Here's the question. At what share of Pb replaced by Hf does the lattice parameter a of PbO2 (rutile) reach 4.876 Å, within 0.005 Å? We answer it with PET-MAD-S 1.6 calculations in UPET 0.3.1. Runs are possible at 0, 25, 50, 75 and 100 %. That's the full list.

We start at 50 %. That gives 4.885 Å. The value is too high. To see which way it moves, we need a second run. At 75 % it's 4.861 Å. Between 50 % and 75 % there is nothing else to try. The target 4.876 Å lies between them, yet both results miss the tolerance. We report 50 %, with 4.885 Å, as the closest. A straight line between the two suggests 59 %.